Goal: a volume per atom of 11.015 Å³ for Fe5NiO8 (R-3m), within 0.010 Å³, by adjusting the biaxial strain in the (0001) plane. Calculations: PET-OMat-S, UPET 0.3.1. The only settings available for runs are -0.5, 0, +0.5 and +1 %.

The first run, at 0 %, gives 11.043 Å³. The result so far is too high. Since stretching a crystal usually gives it more volume, I moved to -0.5 %, which gives 10.977 Å³. Result of the search: no setting fits. 11.015 Å³ falls between the results for the neighbouring settings -0.5 % and 0 %, outside the tolerance of both. Closest is 0 % (11.043 Å³). A straight line through the two results crosses the target at about -0.21 %.